Co2Ni3Pd3Ge8 (Pm): setting the mean nearest-neighbour distance by biaxial strain in the (100) plane

This brief seeks the biaxial strain in the (100) plane that brings the mean nearest-neighbour distance of Co2Ni3Pd3Ge8 (Pm) to 2.400 Å within 0.001 Å, using PBE in VASP 6.6.1. Calculations are restricted to -0.8, 0, +0.8 and +1.6 %, with no values in between.

The first run, at 0 %, gives 2.404 Å. Because stretching a crystal usually moves its atoms apart, a value that is too high points towards −0.8 %. That setting yields 2.400 Å. That is close enough to 2.400 Å, and the search finishes here.